The task is to determine at which biaxial strain in the (001) plane the mean nearest-neighbour distance of Zr2HfTiO8 (P-1) comes to 2.0121 Å within 0.0020 Å. Each run is a PBEsol calculation in SIESTA. The setting cannot be varied freely here, because results can be obtained at -3, -1.5, 0, +1.5 and +3 % and at no other values.

Starting at -1.5 %, we find 2.0031 Å.

At this stage the value is too low. It is known that stretching a crystal usually moves its atoms apart, and so the setting 0 % should bring the value closer to the target. The run gives 2.0124 Å. The result lies within the tolerance, and the search for 2.0121 Å is complete after two runs.